**Selecting from crystals that contain potassium by their minimum direct gaps**

The search concerns 14 crystals that contain potassium, and the goal is a minimum direct gap of 0.6 eV, within 0.1 eV. With LDA in CP2K, the candidates are calculated one at a time. Relaxation of the crystal structures had been carried out with PBEsol before the present calculations. Each candidate's mean atomic mass is known beforehand and appears in the table below.

```
candidate	structure	mean atomic mass (u)
KLaTiO4	P4/nmm	41.4
KLaZr2O6	P4/mmm	45.6
K2BrClO6	R3m	29.0
KBrF6	R-3	29.1
K2SnF6	P-3m1	34.5
KFeSe2	C2/c	63.2
K2Na2I2O	I4/mmm	56.3
KAlTe2	I4/mcm	80.3
KTi2AlO6	Amm2	25.8
KTlCl2	P-3m1	78.6
KSc2AgO4	C2/m	37.6
K3Cu3P2	R-3m	46.2
KMnAs	P4/nmm	56.3
KScTi2O6	Amm2	27.6
```

Previous results for crystals that contain potassium indicate that a higher mean atomic mass mostly comes with a smaller minimum direct gap. Candidates are chosen with this in mind.

Calculated first, K2Na2I2O has a minimum direct gap of 1.3 eV.

Above the target as it is, this result calls for a crystal with a higher mean atomic mass. The choice falls on KFeSe2, with 63.2 u, which gives 0.5 eV.

Since this falls within the tolerance, the search is complete and this crystal is the answer.